My aim is a crystal among 13 crystals that contain tantalum with an effective hole mass of 1.858 mₑ, give or take 0.080 mₑ. I run PBE calculations in CP2K for one candidate after another. Before choosing, I collected the band gap of each candidate from earlier calculations, as shown in the following table.

```
candidate	structure	band gap (eV)
LaYTaNbO8	P2	3.5
LuScTa2O8	Imm2	3.1
TaGaC2	R3m	0.6
ScTaO4	I4_1md	3.1
TaCuN2	R-3m	0.7
Ca2ScTaO6	P4/mmm	1.9
Li2MgTa2O7	I4/mmm	2.2
LuScTa2O8	C2	3.8
TaGaO4	Pmc2_1	2.9
LaLuTa2O8	P2	4.1
TaInO4	P2/c	3.5
TaNbO5	Pmm2	2.0
TaAlSn2O6	P4/mmm	1.3
```

For crystals that contain tantalum, the effective hole mass is mostly larger where the band gap is larger, according to earlier results. This guided my choice. I started with ScTaO4. Its effective hole mass comes out as 2.109 mₑ. Above target, so the next candidate is Li2MgTa2O7, with a smaller band gap of 2.2 eV. It gives 1.933 mₑ. This crystal is the one that matches the target of 1.858 mₑ, so the search is complete.